# Which of the crystals that contain gallium has the required band gap

Our task is to find, among 12 crystals that contain gallium, a crystal whose band gap equals 0.31 eV within 0.05 eV. Calculations with PBE+rVV10L in VASP 6.6.1 are carried out for one candidate at a time. All structures entered the calculations in the form obtained from an earlier relaxation with PBEsol.

The known values of the mean atomic mass for the candidates are given in the following table.

| candidate | structure | mean atomic mass (u) |
|---|---|---|
| Ga2InSb3 | C222 | 103 |
| GaB3As4 | P3m1 | 50 |
| Ga2In4Sb2AsP3 | Cm | 84 |
| GaCuSe2 | I-42d | 73 |
| Zn2GaCuS4 | I-42m | 49 |
| Ga2In4SbAs2P3 | Cm | 80 |
| Ti2GaTlS6 | Pmm2 | 56 |
| Sr3NbGaO7 | I4mm | 45 |
| Al2Ga3InAs4P2 | Cm | 62 |
| Ga2In4Sb3P3 | Cm | 88 |
| Al3GaIn2N6 | Cm | 39 |
| Ga2InN3 | C222 | 49 |

The choice is guided by a tendency seen in earlier results for crystals that contain gallium: a higher mean atomic mass mostly goes with a smaller band gap. Starting with Zn2GaCuS4, we obtain 1.35 eV. Too high a value calls for a higher mean atomic mass. The next candidate is Ga2In4Sb3P3, at 88 u, and it yields 0.00 eV. A linear estimate from the last two results places the target near a mean atomic mass of 79 u. The closest remaining candidate is Ga2In4SbAs2P3, with 80 u. It yields 0.00 eV. Since the value is too low, the next candidate should have a lower mean atomic mass. We choose GaCuSe2 (73 u), which gives 0.18 eV. The last two results suggest, on a straight line, a mean atomic mass of about 68 u. We therefore calculate Al2Ga3InAs4P2, whose mean atomic mass of 62 u is the closest remaining, and obtain 0.98 eV. Consider what the calculations have established. By the guiding rule and the values already obtained, the sought crystal ought to have a mean atomic mass lying between 62 u and 73 u. Among the candidates not yet examined, none does. The search therefore finds no crystal, and the nearest result remains 0.18 eV for GaCuSe2.